At which biaxial strain in the (010) plane does the minimum direct gap of Al4SbAs2P (Pm) come to 0.84 eV, within 0.01 eV? The question is addressed by calculations with PBEsol, carried out in VASP 6.6.1. Because the runs were restricted to -2.25, -1.5, -0.75 and 0 %, intermediate settings are not considered here.

At -1.5 %, the initial calculation yields 0.80 eV. The value is too low. Since one run alone does not indicate the direction, a second calculation follows at -0.75 %, yielding 0.84 eV. The result is close enough to the target value of 0.84 eV, so the search ends after two runs.